The maximum atomic spin moment of 8 crystals that contain manganese is computed candidate by candidate at the HISS level in the unnamed code until a value of 3.315 μB within 0.040 μB is obtained. The following table lists the candidates together with their volume per atom, taken from earlier calculations.

| candidate | structure | volume per atom (Å³) |
|---|---|---|
| MnRu5Sn6 | C2/m | 19.5 |
| MnO | wurtzite | 13.6 |
| KNaMnCl6 | P312 | 28.9 |
| MnCd2Re5Ge4 | Cmmm | 17.8 |
| KMnAgCl6 | P312 | 28.8 |
| KLiMnCl6 | P312 | 26.5 |
| Mn3Cd2Re3Ge4 | Cmmm | 18.0 |
| MnAlCu2 | Heusler | 13.7 |

In previous results for crystals that contain manganese, the volume per atom and the maximum atomic spin moment tend to move in opposite directions, so a larger volume per atom is taken to indicate a smaller maximum atomic spin moment when candidates are selected.

The search begins with MnRu5Sn6, for which a maximum atomic spin moment of 4.243 μB is calculated. The result lies above the target, and the next candidate is therefore KNaMnCl6, whose volume per atom is larger at 28.9 Å³. A value of 3.337 μB is obtained. This result is within the tolerance, so this crystal was identified as the one sought.